## Finding a target longitudinal speed of sound among crystals with the half-Heusler structure

The question is which of 14 crystals with the half-Heusler structure has a longitudinal speed of sound of 7.35 km/s, within 0.10 km/s. The longitudinal speed of sound is calculated for one candidate at a time with PET-OMAD-S in UPET. For reference, mean nearest-neighbour distance is listed below for all candidates, taken from calculations made earlier.

```
candidate	mean nearest-neighbour distance (Å)
ZrRuSb	2.7130
TiNiSi	2.3910
ZrNiSn	2.6275
LiInSi	2.6873
HfNiSi	2.4811
HfPtGe	2.6436
MgAuSb	2.7939
NaSrSb	3.2733
TiNiSn	2.5417
VRuSi	2.4471
CaAuSb	2.9027
LiInSn	2.8921
TiNiGe	2.4221
MgNiSb	2.6033
```

Earlier results for crystals with the half-Heusler structure show that those with a larger mean nearest-neighbour distance mostly have a lower longitudinal speed of sound. This was used to guide the choice of candidates.

1. First, TiNiSn is tried, giving 5.41 km/s.
2. Since the value is too low, a smaller mean nearest-neighbour distance is looked for. TiNiSi (2.3910 Å) is chosen and gives 7.29 km/s.

This crystal matches the target of 7.35 km/s within the tolerance and is taken as the result of the search.